# A crystal with a wanted Fermi velocity among crystals of space group P-3m1

We are given 8 crystals of space group P-3m1 and need one with a Fermi velocity of 9.57 ×10⁵ m/s, to within 0.20 ×10⁵ m/s. Candidates are calculated one by one using LDA (VWN) in FLEUR MaX-R8.1. The crystal structures used here had previously been relaxed with rev-vdW-DF2. The candidates, with their known mean atomic mass, are:

```
candidate	mean atomic mass (u)
B2SbN	39.35
In2PN	68.66
FeCl2	42.25
CrTe2	102.40
Al2PN	24.74
P	30.97
Ga2PN	46.11
B2PN	16.65
```

Earlier results for crystals of space group P-3m1 show that those with a higher mean atomic mass mostly have a lower Fermi velocity. This guides the choice of the next candidate.

For FeCl2, the first candidate, the result is 1.37 ×10⁵ m/s. To bring the value up, the next candidate has a lower mean atomic mass: B2PN (16.65 u). It returns 9.71 ×10⁵ m/s. That result matches the target of 9.57 ×10⁵ m/s, and the search stops after two runs.